The task is to find, among 10 crystals of space group P4/mmm, a crystal whose shear modulus is 59.08 GPa to within 3.00 GPa. Candidates are computed one by one with SevenNet-l3i5 in SevenNet 0.13.0.

From earlier calculations, the candidates have these values of mean nearest-neighbour distance:

```
candidate  mean nearest-neighbour distance (Å)
MnCrS2                                  2.5240
K2TaNbS6                                2.6323
Ba2TaAlO6                               2.1543
NiMo                                    2.6067
RbLaRu2O6                               2.1497
CdPbSeS                                 2.9070
LiNb4O5F                                2.1745
Mg3ZnO4                                 2.1296
CaFe2PbO6                               2.0909
NiIr                                    2.6020
```

We choose with a rule drawn from earlier results for crystals of space group P4/mmm: a larger mean nearest-neighbour distance mostly means a lower shear modulus.

The search begins with K2TaNbS6, which gives 31.85 GPa. Since this falls short, we choose a candidate with a smaller mean nearest-neighbour distance, namely LiNb4O5F (2.1745 Å). Its result is 48.28 GPa. Too low. The next candidate, CaFe2PbO6, has a smaller mean nearest-neighbour distance (2.0909 Å) and gives 57.29 GPa. This is the crystal we were looking for, and the search ends here.